Selection of films with (11-20) faces by electron affinity

Which of 12 films with (11-20) faces has an electron affinity of 2.7 eV, within 0.1 eV? The electron affinity is calculated for one candidate at a time with HSE06@PBE in GPAW 26.7.0. All structures are those obtained by prior relaxation with PBE. The band gap of each candidate, known from earlier calculations, is listed below.

| candidate | crystal structure | film | band gap (eV) |
|---|---|---|---|
| Li2TaSbO6(11-20) | R-3 | 10.4 Å | 4.0 |
| CdHgS2(11-20) | P3m1 | 6.3 Å | 2.5 |
| RbLuSe2(11-20) | R-3m | 4.2 Å | 3.4 |
| Ag2BrCl(11-20) | R-3m | 8.1 Å | 2.5 |
| ZrSiC2(11-20) | R3m | 9.9 Å | 1.5 |
| CsRbF2(11-20) | R-3m | 4.2 Å | 6.3 |
| GeSnTeSe(11-20) | R3m | 8.5 Å | 1.2 |
| SrPbF4(11-20) | R-3m | 4.2 Å | 6.6 |
| BiSb(11-20) | – | 9 Å, Sb at the surface | 0.4 |
| K2Pb2SbP(11-20) | P3m1 | 6.7 Å | 0.8 |
| Ga2SbP(11-20) | – | 8 Å, Sb at the surface | 1.8 |
| MgBe3O4(11-20) | P3m1 | 4.3 Å | 5.3 |

The choice is guided by earlier results for films with (11-20) faces, in which the electron affinity is mostly smaller where the band gap is larger. The first candidate, Li2TaSbO6(11-20), gives an electron affinity of 4.5 eV. The value is too high. CsRbF2(11-20) is calculated next, because its band gap of 6.3 eV is larger. The result is 0.8 eV. From the last two results, a linear estimate gives a band gap of about 5.1 eV. The closest candidate left is MgBe3O4(11-20) (5.3 eV), which gives 1.9 eV. No untried candidate has a band gap between 4.0 eV and 5.3 eV, the interval in which the sought crystal is expected to lie according to the results so far and the rule guiding the search. The search therefore closed with MgBe3O4(11-20) as the closest case, at 1.9 eV.